For Ge2Sn2TeSe3 (Pm), the question is which biaxial strain in the (001) plane brings the band gap to 0.35 eV, within 0.02 eV. Runs with PBE in GPAW settle it. All crystal structures were first relaxed with a different method, namely rev-vdW-DF2, and then used in these calculations. We are restricted to the settings -1.5, -0.75, 0 and +0.75 %, since these are the only ones for which calculations can be run.

The first run, at +0.75 %, gives 0.53 eV. A value that is too high at the very edge of the range leaves only one side to search. Of the settings on that side, 0 % comes next. It gives 0.45 eV. A straight line through the last two points meets the target at about -0.94 %. The nearest available setting, -0.75 %, yields 0.35 eV. The result meets the target of 0.35 eV within the tolerance, which ends the search after three runs.